Using SevenNet 0.13.0 with SevenNet-l3i5, I went through 11 crystals of two elements one at a time to find one with a maximum zone-centre phonon frequency without LO shift of 186 cm⁻¹, within 20 cm⁻¹.

Here is the volume per atom for each candidate, taken from earlier calculations.

| candidate | structure | volume per atom (Å³) |
|---|---|---|
| TaW6 | Fmmm | 16.44 |
| TaAl2 | P6/mmm | 16.11 |
| TiPd7 | Fm-3m | 15.36 |
| AgSn3 | Cmmm | 25.76 |
| AlCu | WC type | 13.48 |
| Co5B2 | C2/c | 9.22 |
| TiAu | P4/nmm | 17.23 |
| AlCu | CsCl type | 13.31 |
| BaB6 | Pm-3m | 11.19 |
| ThSe | rock salt | 26.28 |
| GeTe | R3m | 28.43 |

Among crystals of two elements, a larger volume per atom has mostly gone with a lower maximum zone-centre phonon frequency without LO shift in earlier results, so the search uses that as a guide.

Starting with GeTe, the calculated maximum zone-centre phonon frequency without LO shift is 138 cm⁻¹. Too low. Going to a smaller volume per atom, I picked ThSe (26.28 Å³), which gives 173 cm⁻¹. This crystal fits the target of 186 cm⁻¹. The search ends here.